**Search over biaxial strain in the (010) plane for a specified density of Ba4P2ClF (C2/m)**

The task is to find the biaxial strain in the (010) plane at which the density of Ba4P2ClF (C2/m) reaches 4.40 g/cm³, to within 0.01 g/cm³. Calculations with PBEsol in VASP 6.6.1 are used to answer it. Calculations can only be run at the following settings: -0.5, 0, +0.5 and +1 %.

At 0 % the result is 4.37 g/cm³. Because stretching a crystal usually lowers its density, a value that is too low points towards −0.5 %. That setting is run next and yields 4.40 g/cm³. This meets the target of 4.40 g/cm³ within tolerance. The search is complete after two runs.